Which of 13 crystals of space group I4/mcm has a minimum direct gap of 1.611 eV, within 0.100 eV? We calculate the minimum direct gap with GLLB-SC in GPAW 26.7.0, one candidate at a time. A relaxation with r2SCAN precedes these calculations and fixes the crystal structures. We know the mean atomic mass of all candidates in advance, as the table below shows.

| candidate | mean atomic mass (u) |
|---|---|
| TlS | 118 |
| GaTlTe2 | 132 |
| CdPbTe2 | 144 |
| KSn2I5 | 114 |
| InTlS2 | 96 |
| InTlSe2 | 119 |
| TlSe | 142 |
| KSn2Br5 | 85 |
| CaTiO3 | 27 |
| RbInTe2 | 114 |
| InTlTe2 | 144 |
| NaInTe2 | 98 |
| GaTlS2 | 85 |

The choice of the next candidate follows a trend seen in earlier results for crystals of space group I4/mcm: a higher mean atomic mass mostly comes with a smaller minimum direct gap.

We begin with TlS, which gives 1.865 eV. Too high a value calls for a higher mean atomic mass. With 119 u, InTlSe2 fits, and its calculation yields 1.678 eV. This is the crystal the search looks for, and the search ends after two runs.